### Finding the biaxial strain in the (001) plane at which Al4Cu15 (P4/mmm) reaches the wanted volume per atom

Using PBE in the unnamed plane-wave code, we search for the biaxial strain in the (001) plane at which the volume per atom of Al4Cu15 (P4/mmm) equals 12.700 Å³ within 0.010 Å³. Calculations can be run at -3, -2, -1 and 0 % and at no other settings.

We start at −2 % and obtain 12.602 Å³. It is known that stretching a crystal usually gives it more volume. With the value too low, the next setting is −1 %, and it gives 12.699 Å³. The target, 12.700 Å³, is met within tolerance. Search complete.